The task is to find the strain along [1-100] under uniaxial stress at which Ga2InAs2P (P3m1) has a volume per atom of 24.291 Å³, within 0.010 Å³. The calculations use CHGNet 0.3.0 in the chgnet package. The available settings are limited to -3.6, -2.4, -1.2 and 0 %.

The first run, at -3.6 %, gives 24.169 Å³. So far the value is too low. It is known that stretching a crystal usually gives it more volume. This points to -2.4 % as the next setting. The result is 24.238 Å³. Joined by a straight line, the last two runs reach the target at about -1.5 %. So the next run is at -1.2 %, the nearest setting available. It gives 24.285 Å³. The result is close enough to the target. No further runs are needed.